Here the question is which of 11 crystals of space group P3m1 that contain phosphorus has a band gap of 1.1 eV, within 0.1 eV. To answer it, I calculate the band gap with PBEsol in FLEUR MaX-R8.1, one crystal at a time. As a guide, here is the known mean atomic mass of each candidate.

```
candidate	mean atomic mass (u)
CaZn2AsP	55.35
AlGaAsP	50.65
GaInSbP	84.32
AlGa2P3	43.23
BaZn2AsP	74.80
Al2InAsP2	50.94
SrZn2AsP	64.86
In3SbP2	88.03
In4SbAs2P	95.23
AlInSbP	73.63
RuPbAsP	103.54
```

Earlier results for crystals of space group P3m1 that contain phosphorus show that those with a higher mean atomic mass mostly have a smaller band gap. I use this to guide my choice. For BaZn2AsP, the first crystal I calculate, the result is 0.4 eV. The result lies below the target. Next I take AlGaAsP, with a lower mean atomic mass of 50.65 u, and obtain 1.1 eV. This candidate is the one I wanted, found after two runs.